**Mean nearest-neighbour distance among crystals of space group P4/mmm**

Question: which of 15 crystals of space group P4/mmm has a mean nearest-neighbour distance of 2.8397 Å, within 0.0400 Å? The mean nearest-neighbour distance is calculated with PBEsol+D3 in SIESTA, one candidate at a time.

The table gives the mean atomic mass, known for all candidates.

\begin{tabular}{lr}
\hline
candidate & mean atomic mass (u) \\
\hline
KLaSn2O6 & 51.1 \\
La2AsN & 91.7 \\
Rb2GeSnBr6 & 84.2 \\
Rb4HCl3 & 56.2 \\
CaMgS2 & 32.1 \\
BaSrCl4 & 61.1 \\
Cd2SeS & 84.0 \\
GaAlN2 & 31.2 \\
Rb2GeSnI6 & 112.4 \\
SrCaS2 & 48.0 \\
Rb2ClF & 56.3 \\
Rb4KNaAu2O2 & 83.0 \\
KNaH2 & 16.0 \\
K2HF & 24.6 \\
Ca6SiSnO2 & 41.9 \\
\hline
\end{tabular}

Earlier results for crystals of space group P4/mmm show a trend. Those with a higher mean atomic mass mostly have a larger mean nearest-neighbour distance. This guides the choice. First candidate: Rb4KNaAu2O2, giving 2.7279 Å. The value falls short. The choice moves to a higher mean atomic mass: La2AsN, at 91.7 u. It gives 2.8560 Å. That is close enough to 2.8397 Å. This crystal is the answer.